Calculations with PBE in VASP are used to find the biaxial strain in the (0001) plane at which YHSe (P-6m2) has a band gap of 1.33 eV, within 0.01 eV. The workflow accepts 0, +0.5, +1 and +1.5 % as settings and no others.

At +1 %, the first run yields 1.39 eV. This is too high, and one run does not show which way to go. A second run at 0 % gives 1.53 eV. The last two runs define a straight line that meets the target at about +1.43 %. The nearest possible setting, +1.5 %, yields 1.33 eV. This is within the tolerance of the target, and the search ends after three runs.